For ZrO2 (P2_1/c), the mean nearest-neighbour distance is to be brought to 2.021 Å within 0.003 Å by choosing the biaxial strain in the (001) plane. Runs use PBEsol in Quantum ESPRESSO 7.5. The choice is restricted to -4.5, -3, -1.5 and 0 %.

First run at 0 %: the result is 2.083 Å. The value so far is too high. Since stretching a crystal usually moves its atoms apart, the next setting is -3 %, on the side this points to. It gives 2.039 Å. On a linear estimate the target lies at about -4.2 %. The nearest setting that can be used is -4.5 %. It gives 2.021 Å. This is close enough, and the search ends.